The aim is to find the biaxial strain in the (110) plane at which SiC (zinc blende) attains a mean nearest-neighbour distance of 1.9113 Å (tolerance 0.0010 Å). Calculations with PBEsol in Quantum ESPRESSO 7.5 are used to answer this. The runs were restricted to 0, +1.5, +3 and +4.5 %, and no other settings can be evaluated.

A first calculation is made at 0 %, with the result 1.8862 Å. At this stage the result is too low. It is known that stretching a crystal usually moves its atoms apart. The search therefore moves to +3 %, where the value is 1.9034 Å. A linear estimate from the last two results places the target near +4.4 %. At +4.5 %, the closest setting available, the value is 1.9115 Å. This lies within the tolerance, and the search ends here.